Screening crystals of space group P3 for a wanted volume per atom

Using UPET 0.3.1 with PET-MAD-S 1.6, candidates among 8 crystals of space group P3 are calculated one by one until one has a volume per atom of 25.1 Å³, within 0.5 Å³. Listed below is the mean atomic mass of every candidate, known in advance.

```
candidate      mean atomic mass (u)
TaNbCN                         75.0
Y6AlGaCd2S14                   54.3
Na3Sc3Ag6AsP5                  60.0
Mg6TeSeS4                      40.1
CsRbSn2Pb2O7                   75.6
MgZnCdHgS4                     66.4
ZrHf2W3N6                      90.3
Si6Ge2Sn3C                     56.8
```

Guide for the choice: in earlier results for crystals of space group P3, a higher mean atomic mass mostly comes with a smaller volume per atom. First candidate: Na3Sc3Ag6AsP5, with a volume per atom of 18.5 Å³. The result is below target. Next comes Y6AlGaCd2S14, whose mean atomic mass is lower at 54.3 u, and it gives 21.3 Å³. To bring the value up, Mg6TeSeS4 is chosen (mean atomic mass 40.1 u, lower). Result: 24.9 Å³. This crystal fits the target, and the search ends after three runs.